The pressure is varied until the mean nearest-neighbour distance of Au (fcc), calculated with PBE+D3(BJ) in GPAW, lies within 0.004 Å of 2.840 Å. Calculations are available only at 0, 4, 8, 12 and 16 GPa.

The first run, at 4 GPa, gives 2.892 Å.

12 GPa comes next and gives 2.855 Å. It was chosen because the value so far is too high and pressure usually brings the atoms closer together.

By a straight line through the last two points the target lies at about 15.2 GPa. The run at 16 GPa, nearest to it, gives 2.839 Å.

The search therefore ends, since the result is within the tolerance.